The aim is to find, among 11 crystals of three elements, one with a minimum direct gap of 0.596 eV, within 0.100 eV. Candidates are calculated one by one with r2SCAN in the unnamed code. All calculations use structures previously relaxed with PBEsol. The candidates and their known mean atomic masses:

```
candidate  structure  mean atomic mass (u)
Ca2NCl          R-3m                    32
MgZnO2          R-3m                    30
GaAlAs2       Pmc2_1                    62
Sc4InN5         C2/m                    36
Mg3CdO4           Pm                    31
Hf4TeO7         Pmm2                    79
Hf3Ge3N8          Pm                    62
SnPb4Se5        R-3m                   134
Ga4Te3Se3         Pm                    90
LaCoO3          R-3c                    49
Ti3SiO8           C2                    25
```

Within crystals of three elements, earlier results indicate that the minimum direct gap is mostly smaller where the mean atomic mass is higher. This guides which candidate comes next. The search starts with Ca2NCl, which gives 2.669 eV. Above the target. Next is Ga4Te3Se3, whose mean atomic mass is higher at 90 u, giving 0.351 eV. By a linear estimate from the last two results, the target lies near a mean atomic mass of 84 u. The closest candidate left is Hf4TeO7 (79 u), which yields 0.515 eV. With this result, the crystal sought is found after three runs.